## A search over share of S replaced by Se for a given band gap in Sb2S3 (single layer)

At what share of S replaced by Se does the band gap of Sb2S3 (single layer) come to 1.03 eV, within 0.02 eV? Calculations with PBE+D3 in CP2K 2026.2 will settle this. It is worth stating the constraint explicitly: the only settings available for runs are 0, 16.7, 50, 83.3 and 100 %.

The first run, at 16.7 %, gives 1.13 eV. The value is above the target. With a single point the direction is not yet known, so a second run follows at 83.3 %. It gives 0.99 eV.

If we draw a straight line through the last two points, it meets the target near 64 %. We take 50 %, the closest setting we have, and obtain 1.03 eV. That lies within the tolerance of the target, so the search ends here.